Which of the crystals of space group P4/nmm has the wanted density

We search 11 crystals of space group P4/nmm for a density of 10.3 g/cm³, within 0.5 g/cm³, calculating one candidate at a time with PBE in the unnamed plane-wave code. What we know beforehand is the mean atomic mass of every candidate, listed here:

| candidate | mean atomic mass (u) |
|---|---|
| Ta5Cu | 161.4 |
| SrAlO | 43.5 |
| Sn3O2 | 77.6 |
| CsSb2 | 125.5 |
| Ta2F | 127.0 |
| KBeBr | 42.7 |
| AlAs2 | 58.9 |
| In | 114.8 |
| RuW2 | 156.2 |
| Pt2Se | 156.4 |
| BeCdRe | 102.5 |

Earlier results for crystals of space group P4/nmm show that those with a higher mean atomic mass mostly have a higher density, and we use this to guide the choice of the next candidate.

We start with In and obtain a density of 6.8 g/cm³. Since the result is below the target, we turn to a crystal with a higher mean atomic mass, namely RuW2 (156.2 u). It gives 16.6 g/cm³. A straight line through the last two results puts the target at a mean atomic mass of about 129.6 u. Of the candidates left, Ta2F comes nearest with 127.0 u, and it gives 10.5 g/cm³. We have therefore found the crystal in question and can stop here.